Finding a target density for TaNb3As2P2 (Cm) by varying the biaxial strain in the (001) plane

We want to find the biaxial strain in the (001) plane at which TaNb3As2P2 (Cm) has a density of 8.47 g/cm³, allowing 0.01 g/cm³ either way. Each run is a calculation with MACE-MPA-0 in MACE. Runs are available at -1, -0.5, 0, +0.5 and +1 % and at no other settings.

Our starting point is -1 %, which gives 8.57 g/cm³. A value that is too high can be corrected with some basic physics: stretching a crystal usually lowers its density. So we move to -0.5 %. This gives 8.52 g/cm³. A straight line through the last two runs reaches the target at about 0.00 %. The nearest available setting is 0 %, which gives 8.47 g/cm³. That is within the tolerance, and no further runs are needed.